This memo describes a search among 12 crystals of space group Im-3 for a crystal whose lattice parameter a is 9.16 Å, within 0.10 Å. Each candidate is calculated in turn with PBE in VASP.

For each candidate, the mean atomic mass is already known and is given in the following table.

| candidate | mean atomic mass (u) |
|---|---|
| ErNi4As12 | 77 |
| La12InCo6 | 112 |
| Al12W | 39 |
| PrFe4As12 | 74 |
| BaCu3Ru4O12 | 46 |
| SrCu3Ru4O12 | 44 |
| PrFe4Sb12 | 107 |
| TmNi4Ge12 | 75 |
| Pr12Ni6Pb | 118 |
| La12CdNi6 | 112 |
| Ni4SnBi12 | 168 |
| HoCo4Sb12 | 110 |

In earlier results for crystals of space group Im-3, the mean atomic mass and the lattice parameter a mostly rise together, so that a higher mean atomic mass tends to mean a larger lattice parameter a. The candidates are picked with this in mind. Starting with TmNi4Ge12, the calculated lattice parameter a is 8.38 Å. The result is below the target. We therefore move to a crystal with a higher mean atomic mass, namely HoCo4Sb12 (110 u), which gives 9.20 Å. This crystal meets the requirement, and the search ends here.